# Screening crystals that contain sodium for a target band gap

We search 11 crystals that contain sodium for a band gap of 1.764 eV, within 0.200 eV, with one PBE calculation in VASP 6.6.1 per candidate. The mean atomic mass of each candidate is already known:

| candidate | structure | mean atomic mass (u) |
|---|---|---|
| KNaSe | Pnma | 47.0 |
| NaLiAu2Te2 | P-3m1 | 113.2 |
| KNa3Cu4Mo4N8 | I-4m2 | 42.9 |
| Na2ZnO2 | P2_1/c | 28.7 |
| NaSr3BiO6 | R-3c | 53.7 |
| RbNa3F4 | Cmmm | 28.8 |
| CsRbNa4B2O6 | Pmm2 | 30.6 |
| KNaPbPN | Pmm2 | 62.9 |
| Na2O | antifluorite | 20.7 |
| Na3LiBr4 | Pm-3m | 49.4 |
| Na2SnPbO4 | P-6m2 | 54.5 |

Since earlier results for crystals that contain sodium show that a higher mean atomic mass mostly goes with a smaller band gap, the choice follows this trend.

The first candidate, Na2ZnO2, gives 1.454 eV. Since the result is too low, we turn to a lower mean atomic mass and take Na2O (20.7 u). It gives 1.878 eV. This crystal matches the target of 1.764 eV within tolerance and is the one sought, found after two runs.